For Fe2Co2Ni (R3m), the aim is a maximum atomic spin moment of 2.22 μB, within 0.05 μB. The question is what biaxial strain in the (0001) plane gets there, and PBE calculations in VASP answer it. The search is confined to -4.5, -3, -1.5 and 0 %, as these are the only settings at which runs can be made.

The first run, at −3 %, gives 2.37 μB. The value is above the target. With a single point the direction is unclear, so the next run is at −4.5 %, giving 2.13 μB. The search ends without a match. The settings −4.5 % and −3 % are neighbours, and the target of 2.22 μB lies between their results, yet neither comes within the tolerance. The closer of the two is −4.5 %, with 2.13 μB, and a straight line between the two results reaches the target at about −3.9 %.